# Reaching a wanted band gap in SiSnC2 (R3m) by adjusting the share of Si replaced by Ge

The question for SiSnC2 (R3m) is this: at which share of Si replaced by Ge does its band gap come to 0.983 eV, within 0.010 eV? Calculations with PBE in the unnamed code will tell us. Here the choice is limited: a run can be performed at 0, 33.3, 66.7 and 100 %, and at no other setting.

We begin at 100 %, where the calculation yields 1.217 eV. The first run was made at one end of the range of settings, and its value came out too high. Only settings on one side of it are left to try, so we turn next to 66.7 %, which gives 1.177 eV.

Going on in the same direction, to 33.3 %, because the last step did not go far enough, we obtain 1.076 eV. If we draw a straight line through the last two results, it meets the target at roughly 3 %. We therefore run at 0 %, the closest setting available, and obtain 0.982 eV. Since this is within the tolerance of the target, the search ends at this point.